Goal: find the strain along [0001] under uniaxial stress at which the uniaxial stress of TiS (WC type) reaches -5.9 GPa, within 0.6 GPa. Calculations with PET-OMAD-S in UPET are used to answer this. Available settings for the runs: -2, -1, +1 and +2 %, and no others.

First run at +2 %: 5.7 GPa.

Result too high at this point. It is known that more stretching needs more tensile stress. Following that, -1 % was tried and gave -2.8 GPa.

Fitting a straight line to the last pair of runs points to about -2.1 %. At -2 %, the nearest setting on offer, the result is -5.7 GPa.

That is within tolerance, so the search stops here.